Calculations with PBEsol in the unnamed plane-wave code serve to find the biaxial strain in the (001) plane at which the density of Cu2SiS3 (Cmc2_1) equals 4.25 g/cm³ within 0.01 g/cm³. Runs could be performed at -3, -2, -1 and 0 % and at no other settings.

At -2 %, the first run yields 4.19 g/cm³.

The result is too low, and because stretching a crystal usually lowers its density, the search moves to -3 %, where the value is 4.25 g/cm³. This is close enough to the target, and two runs suffice.